I searched for the share of S replaced by Se that gives Zn2Cd2HgS5 (Cm) a mean nearest-neighbour distance of 2.48 Å, accepting a deviation of 0.01 Å. All runs used PBEsol with SIESTA 5.4.2. No settings other than 0, 20, 60, 80 and 100 % can be used for the runs.

At 100 %, the calculation gives 2.55 Å. With the first run at the end of the available range giving a value that is too high, all remaining settings lie on one side of it. Of these, 60 % is tried next and gives 2.48 Å. This agrees with 2.48 Å within the tolerance, so no further runs are needed.